Among 13 crystals of two elements, I look for one with a band gap of 1.861 eV, within 0.100 eV, calculating one candidate at a time with HSE06 in VASP 6.6.1. I relaxed the crystal structures beforehand with r2SCAN, a different method from the one behind these values. The table below lists the mean atomic mass of each candidate, which is already known.

| candidate | structure | mean atomic mass (u) |
|---|---|---|
| Mg3Sb2 | Pn-3m | 63.29 |
| SnO2 | P3_221 | 50.24 |
| CdP2 | P2_1/c | 58.12 |
| Si7Ge | R-3m | 33.65 |
| PdTe | NiAs type | 117.01 |
| AsO2 | C2/c | 35.64 |
| Nb5Si3 | P6_3/mcm | 68.60 |
| V3B2 | P4/mbm | 34.89 |
| CaGe2 | rutile | 61.78 |
| ZnO | wurtzite | 40.69 |
| Ca2Pb | Pnma | 95.79 |
| Mg3P2 | P-3m1 | 26.97 |
| GeSn | P3m1 | 95.67 |

Earlier results for crystals of two elements show that those with a higher mean atomic mass mostly have a smaller band gap, and I use that to guide the choice. For CaGe2, the first candidate, the band gap comes out at 0.000 eV. The value is too low. Next is Mg3P2, with a lower mean atomic mass of 26.97 u, and it gives 1.844 eV. This meets the target 1.861 eV within the tolerance, and the search ends with this crystal.